# Effect of biaxial strain in the (001) plane on the in-plane stress of BaTiO3 (cubic perovskite)

Target: an in-plane stress of -5.1 GPa for BaTiO3 (cubic perovskite), within 0.5 GPa. Setting varied: biaxial strain in the (001) plane. Method: PBE in GPAW. Keep in mind that the calculations are available at -1.6, -0.8, +0.8 and +1.6 % and at no other settings.

The first run, at +0.8 %, gives 2.4 GPa. The current value is too high, and more stretching needs more tensile stress. This points to -0.8 % as the next setting. The run gives -2.6 GPa. The last two runs suggest, by a straight line, a setting of about -1.60 %. At -1.6 %, the closest available, the result is -5.4 GPa. This is acceptably close to the target of -5.1 GPa, so the search is complete.